### Matching a set defect formation energy within a group of nitrogen vacancies

Goal: a defect formation energy of 2.978 eV ± 0.100 eV among 12 nitrogen vacancies. Candidates are calculated one by one (PBEsol, VASP 6.6.1). From earlier calculations, the candidates have the following maximum shifts of a host atom.

```
candidate  crystal structure                                                     defect  max. shift of a host atom (Å)
HfTi3N4                 Pmmm                  N vacancy (site 2 of 3), cell of 31 atoms                            0.1
AlGaPN                  P3m1                                N vacancy, cell of 35 atoms                            0.5
Sc5Al3N8               P-6m2                  N vacancy (site 2 of 5), cell of 47 atoms                            0.1
NbCr2MoN2               P4mm  N vacancy (next to 1 Cr, 4 Mo and 1 Nb), cell of 23 atoms                            0.2
Hf2TiC2N                I4mm                                N vacancy, cell of 29 atoms                            0.1
Ge2SiN4                   Cc                  N vacancy (site 2 of 4), cell of 27 atoms                            0.3
AlGa5PN5                  R3                  N vacancy (site 1 of 3), cell of 23 atoms                            0.4
Al3NO3                  R-3m                                N vacancy, cell of 55 atoms                            0.1
Ca2ZnN2               I4/mmm                                N vacancy, cell of 24 atoms                            0.2
YSc3InN5                  Cm        N vacancy (next to 2 In and 4 Sc), cell of 29 atoms                            0.2
YSc4GaN6                P2/m                  N vacancy (site 3 of 4), cell of 23 atoms                            0.1
AlGa2N3               Cmc2_1                  N vacancy (site 3 of 3), cell of 23 atoms                            0.1
```

Guide: for nitrogen vacancies, earlier results show a lower defect formation energy mostly where the maximum shift of a host atom is larger.

1. The first run, for the N vacancy in YSc3InN5, gives 2.307 eV.
2. The result is too low. The N vacancy in HfTi3N4, with the smaller maximum shift of a host atom of 0.1 Å, follows and gives 3.043 eV.

The result meets 2.978 eV within the tolerance, and this crystal is the one looked for.